**The shear modulus of crystals of three elements and the search for a target value**

Among 13 crystals of three elements, which one has a shear modulus of 144 GPa to within 6 GPa? We calculate the shear modulus with PBEsol in VASP, taking one candidate at a time. We begin from the mean nearest-neighbour distance of the candidates, taken from earlier calculations and given in the table that follows.

```
candidate           mean nearest-neighbour distance (Å)
GaNi2Bi (Pmc2_1)                                   2.45
Ga2TeSe2 (I4_1md)                                  2.45
TiCr3N4 (Pm-3m)                                    2.06
Li2CuSb (P6_3/mmc)                                 2.63
Zn4TeS3 (Amm2)                                     2.36
Cs3I2Br (I4/mmm)                                   3.69
CuAgCl2 (P-4m2)                                    2.36
Pd3PtAs8 (R-3)                                     2.45
Sc3C2I (P-3m1)                                     2.41
La2Br3F3 (P-6)                                     2.70
Ca2CdPd2 (Immm)                                    2.81
In2CuAu (P-3m1)                                    2.66
ZnSiO3 (Pnma)                                      1.84
```

To guide the choice, we rely on earlier results for crystals of three elements: in these, a larger mean nearest-neighbour distance is mostly found together with a lower shear modulus.

Starting with In2CuAu, we obtain a shear modulus of 18 GPa.

We are below the target, so a crystal with a smaller mean nearest-neighbour distance comes next. For ZnSiO3, with 1.84 Å, the value is 147 GPa.

The result agrees with the target within the tolerance, so the search ends with this crystal.